At what pressure is the change in volume per atom of In2TeS (Ima2) -4.97 %, to within 0.40 %? We find out with PET-OMat-S calculations in UPET. Runs are possible only at 1, 2, 3 and 4 GPa.

The first run, at 3 GPa, gives -11.07 %.

That is too low. One run does not show which way to go, so a second run follows at 1 GPa. It gives -4.72 %.

The result is close enough to the target of -4.97 %. The search stops here.